## Control of the lattice parameter c of Pd2Si (P-62m) by the pressure

Using rev-vdW-DF2 in CP2K, we determine the pressure at which Pd2Si (P-62m) attains a lattice parameter c of 3.4186 Å, to within 0.0030 Å. We compute this quantity only at 0, 2.5, 5 and 7.5 GPa.

At 0 GPa, the calculation yields 3.4882 Å.

The value so far is too high. Since pressure usually shortens the lattice parameters, the next run uses 2.5 GPa, which gives 3.4638 Å.

The straight line through the two most recent points crosses the target at roughly 7.1 GPa. Running at 7.5 GPa, as close as the settings allow, gives 3.4205 Å.

The result meets the tolerance, and no further runs are needed.